The question is which of 9 crystals of four elements reaches an effective electron mass of 0.85 mₑ, with a tolerance of 0.03 mₑ. r2SCAN calculations in VASP test one candidate at a time.

Earlier calculations supply the minimum direct gap for all candidates, which are listed here.

```
candidate	structure	minimum direct gap (eV)
GaIn4AsP4	R3m	0.49
ZrHf2TiO8	C222	3.46
BaAl2B2O7	R32	5.30
SiGe2Sn3N8	Pm	1.47
Ti2SnPb3O9	P4mm	2.47
MgZnCd2Se4	R3m	1.47
YScIn2N4	C2/m	2.41
AlB4As4N	R3m	1.34
GaInAg2O4	P-3m1	1.70
```

For crystals of four elements, earlier results show that the effective electron mass is mostly larger when the minimum direct gap is larger, so the next candidate is chosen with that in mind.

Calculated first, ZrHf2TiO8 gives an effective electron mass of 0.97 mₑ. Too high, so the search moves to a smaller minimum direct gap. Ti2SnPb3O9, at 2.47 eV, gives 0.84 mₑ. This crystal meets the target within the tolerance, which ends the search.